Aim: find the thickness of a film with (010) faces at which AlAu (P2_1/m) has a surface energy of 0.98 J/m², within 0.01 J/m². Method: PET-OMat-S, run in UPET. The choice is restricted to 3.5, 5.2, 7 and 8.7 Å.

At 5.2 Å, the first calculation gives 0.95 J/m². That is too low, and one run does not show which way to go. A second run at 3.5 Å gives 0.84 J/m². The step took the value further off. On the other side, at 7 Å, the result is 0.96 J/m². Closer, but not there yet. Going on to 8.7 Å gives 0.98 J/m². This is close enough, and the search ends.